**Selecting a candidate by minimum direct gap from crystals of space group R3m**

This memo reports a search among 9 crystals of space group R3m for one with a minimum direct gap of 1.27 eV, to within 0.06 eV. Candidates are calculated one after another with RPBE using Quantum ESPRESSO. All geometries come from an earlier relaxation with PBE. Listed below is the mean atomic mass of each candidate, known in advance.

| candidate | mean atomic mass (u) |
|---|---|
| Al5As3P2 | 42.2 |
| InGaZnO4 | 44.8 |
| KNbO3 | 36.0 |
| Al2Ga5As5P2 | 59.9 |
| Al2SbAs | 62.7 |
| HfSiC2 | 57.6 |
| Al2AsP | 40.0 |
| TiSiC2 | 25.0 |
| Ga3InP4 | 56.0 |

Guided by earlier results for crystals of space group R3m, where a higher mean atomic mass mostly came with a smaller minimum direct gap, the search picks candidates accordingly. Run 1: Al2Ga5As5P2, with 0.78 eV. Too low. Moving to a lower mean atomic mass, the next candidate is Ga3InP4 (56.0 u), which gives 0.99 eV. Next, InGaZnO4, picked for its lower mean atomic mass of 44.8 u because the last value was too low. It returns 1.28 eV. Since this crystal fits, the search stops after three runs.